**Finding the biaxial strain in the (001) plane that gives Ge3SnO8 (C2/m) a chosen strain normal to the plane**

The task: find the biaxial strain in the (001) plane at which Ge3SnO8 (C2/m) has a strain normal to the plane of -0.486 %, to within 0.090 %. We compute with rigid-ion Morse in LAMMPS 22 Jul 2025. Only -1, -0.5, +0.5 and +1 % are available as settings for the runs.

At -0.5 %, the first calculation yields 0.442 %. We know that a crystal that is stretched in a plane usually gets thinner across it. With the current value too high, this points to +1 %, which yields -0.881 %. The linear estimate from the last two runs points to about +0.55 %. We run at +0.5 %, the closest available setting, and obtain -0.444 %. The run at +0.5 % gives -0.444 % and meets the target.